Which of 14 crystals of space group Pm-3m that contain carbon has a heat capacity at 300 K of 21.9 J/(K·mol of atoms), within 0.2 J/(K·mol of atoms)? We calculate the heat capacity at 300 K with PBEsol in VASP, one candidate at a time.

From earlier calculations, we already know the mean nearest-neighbour distance of each candidate. The table below lists these values.

```
candidate  mean nearest-neighbour distance (Å)
Y3PbC                                   2.6290
Sc3PbC                                  2.4416
Hf3NbC4                                 2.2808
Sc3InC                                  2.4396
Ti4CN3                                  2.1132
Zr3NbC4                                 2.3052
Y3TlC                                   2.6314
Y3InC                                   2.6340
Ti3InC                                  2.2738
TiNb3C4                                 2.2074
Zr4CN3                                  2.2915
ZnNi3C                                  2.0154
Hf4CN3                                  2.2594
Zr3TiC4                                 2.2969
```

When choosing among crystals of space group Pm-3m that contain carbon, it helps that a larger mean nearest-neighbour distance has mostly gone with a higher heat capacity at 300 K in earlier results for such crystals. We let this guide the search.

Our first calculation is for Y3InC, with a result of 23.0 J/(K·mol of atoms). That is too high, so next we take a crystal with a smaller mean nearest-neighbour distance: Sc3PbC, whose mean nearest-neighbour distance is 2.4416 Å. It gives 22.3 J/(K·mol of atoms). A straight line through the last two results puts the target at a mean nearest-neighbour distance of about 2.3317 Å. Of the candidates left, Zr3NbC4 comes nearest (2.3052 Å), and it gives 19.1 J/(K·mol of atoms). From a straight line through the previous two results, the target should sit at a mean nearest-neighbour distance near 2.4245 Å. The best match left is Sc3InC, whose mean nearest-neighbour distance is 2.4396 Å, and it gives 22.0 J/(K·mol of atoms). This crystal matches the target of 21.9 J/(K·mol of atoms), so the search ends after four runs.